This entry records a search over pressure for YSc2N3 (Immm). The target is a volume per atom of 12.21 Å³, within 0.02 Å³, and each run is a PET-OMAD-S calculation in UPET. The available runs cover 0, 2, 4, 6 and 8 GPa and nothing in between.

I start at 4 GPa and get 11.97 Å³. At this point the value was too low, and it is known that pressure lowers the volume per atom. Following that, I tried 2 GPa, which gave 12.09 Å³.

A straight line through the last two runs reaches the target at about 0.0 GPa. The nearest setting available is 0 GPa, which gives 12.21 Å³. This lies close enough to the target of 12.21 Å³, and I stopped after three runs.